This part of the data set looks for a crystal among 11 arsenic-doped crystals whose maximum gap near the Fermi level is 0.388 eV, to within 0.070 eV. Candidates are calculated one after the other with PBE in VASP.

The following table lists the candidates together with their change in volume per atom, which earlier calculations had already provided.

<table>
<tr><th>candidate</th><th>crystal structure</th><th>defect</th><th>change in volume (%)</th></tr>
<tr><td>Cd3Te2Se</td><td>Imm2</td><td>As-doped, cell of 30 atoms</td><td>−0.323</td></tr>
<tr><td>Si</td><td>diamond</td><td>As-doped, cell of 32 atoms</td><td>0.029</td></tr>
<tr><td>Ti2Pt2SiGe</td><td>P-4m2</td><td>As-doped, cell of 24 atoms</td><td>0.209</td></tr>
<tr><td>AlP</td><td>zinc blende</td><td>As-doped, cell of 54 atoms</td><td>0.442</td></tr>
<tr><td>CaS</td><td>R-3m</td><td>As-doped, +1.2% biaxial strain in the (111) plane, cell of 32 atoms</td><td>0.146</td></tr>
<tr><td>Si11Sn</td><td>Cm</td><td>As-doped, cell of 36 atoms</td><td>0.001</td></tr>
<tr><td>AlGa2B2P5</td><td>R3m</td><td>As-doped, cell of 30 atoms</td><td>0.970</td></tr>
<tr><td>SiC</td><td>wurtzite</td><td>As-doped, cell of 36 atoms</td><td>4.317</td></tr>
<tr><td>Ba3Zn3P2TeO14</td><td>P321</td><td>As-doped, cell of 46 atoms</td><td>1.258</td></tr>
<tr><td>SiO2</td><td>P6_322</td><td>As-doped, cell of 36 atoms</td><td>2.174</td></tr>
<tr><td>Mg2SeS</td><td>P3m1</td><td>As-doped, cell of 32 atoms</td><td>1.409</td></tr>
</table>

For arsenic-doped crystals, earlier results show that the change in volume per atom and the maximum gap near the Fermi level mostly rise together, with a larger change in volume per atom usually meaning a larger maximum gap near the Fermi level. This pattern guided which candidates were tried. Calculating As-doped Mg2SeS first yields a maximum gap near the Fermi level of 1.879 eV. Since the value lies above the target, the search moves to a smaller change in volume per atom and takes As-doped Cd3Te2Se (−0.323 %), which yields 0.410 eV. This crystal is therefore the one the search was looking for, found after two runs.